Young's modulus of crystals of space group C2/m that contain nickel: selection of a candidate

This section searches 12 crystals of space group C2/m that contain nickel for a Young's modulus of 139 GPa, with a tolerance of 7 GPa. The Young's modulus of each candidate is computed in turn with MACE 0.3.16 at the MACE-MPA-0 level. Earlier calculations provide the volume per atom for all candidates, as listed below.

| candidate | volume per atom (Å³) |
|---|---|
| Fe2Ni3 | 11.34 |
| Mg4Ni3 | 16.34 |
| Ni2Au | 13.47 |
| Fe4NiPtB6 | 8.43 |
| CoNi4 | 10.95 |
| Ni2Cu3 | 11.52 |
| Al5Ni | 14.85 |
| Ni3AuSn4 | 19.05 |
| Fe2CoNi4Pd | 11.89 |
| Al7Ni | 15.30 |
| Fe4Ni3 | 11.59 |
| MnFe3Ni8 | 11.32 |

Among crystals of space group C2/m that contain nickel, a larger volume per atom has mostly gone together with a lower Young's modulus in earlier results, and the choice was made accordingly. Starting with MnFe3Ni8, the calculated Young's modulus is 250 GPa. Because the result is too high, Al5Ni is calculated next, as its volume per atom of 14.85 Å³ is larger. It gives 73 GPa. From the last two results, a linear estimate gives roughly 13.53 Å³ for the volume per atom. The candidate left that comes nearest is Ni2Au (13.47 Å³). It gives 141 GPa. This crystal is therefore the one that was looked for.